The aim is to find the biaxial strain in the (0001) plane at which Sb (R-3m) has a strain normal to the plane of 0.7 %, to within 0.1 %. The runs use PBEsol in VASP 6.6.1. Only the settings -1, -0.5, +0.5 and +1 % are available, so the search is limited to these values.

First setting: -1 %. Result: 1.1 %.

Because a crystal that is stretched in a plane usually gets thinner across it and the current value is too high, the next setting to try is +0.5 %. This yields -0.5 %.

The linear estimate from the last two runs puts the target near -0.62 %. We run at -0.5 %, the closest setting available, and get 0.5 %.

The target of 0.7 % lies between the results for -1 % and -0.5 %, which are neighbouring settings, but neither result is within the tolerance. The closest is -0.5 %, with 0.5 %. A straight line between the two results reaches the target at about -0.67 %.